# A target effective electron mass among crystals that contain gallium

Which of 11 crystals that contain gallium has an effective electron mass of 0.48 mₑ, within 0.01 mₑ? We calculate the effective electron mass for one candidate at a time, with r2SCAN in VASP 6.6.1. All structures are first relaxed with PBEsol. Only then do we compute the values. Here is the band gap of each candidate, as known from earlier calculations.

```
candidate       structure  band gap (eV)
Y2Al4GaInN8          C2/m          1.342
YAl2GaN4             Pmm2          0.728
YGa2N3                 Cm          1.588
AlGa4In2Sb7          Imm2          0.436
Al3Ga2In3As6P2         Pm          1.292
Al2GaBN4               Pm          4.213
Li2AlGaO4            C2/m          5.583
Ga3In2As3P2          Imm2          0.779
Ga5As4P               R3m          1.150
YAl2GaN4             P2/m          1.323
Ga3BP4              P-43m          1.374
```

Earlier results for crystals that contain gallium show that those with a larger band gap mostly have a larger effective electron mass. We use this to guide the choice.

Candidate one is Al2GaBN4. The calculation gives 0.34 mₑ. Below the target. Next comes Li2AlGaO4, with a larger band gap of 5.583 eV. It gives 0.48 mₑ. This crystal meets the target. No further calculation is needed.